# Biaxial strain in the (001) plane as a control on the density of ZnHgPI (Pmm2)

The aim here is to find the biaxial strain in the (001) plane at which ZnHgPI (Pmm2) attains a density of 6.625 g/cm³, to within 0.010 g/cm³. The density is computed with LDA in SIESTA. Calculations are available only at the following settings: -2, -1, 0, +1 and +2 %.

Starting at +1 %, the result is 6.476 g/cm³. The current value is too low, and the physics offers a clear guide here: stretching a crystal usually lowers its density. Following this, the search turns to −1 %, where the value is 6.572 g/cm³. From a linear estimate based on the last two runs, the target should lie near −2.1 %. A run at the nearest available setting, −2 %, gives 6.625 g/cm³. With the result now inside the tolerance, the search ends. It required three runs in all.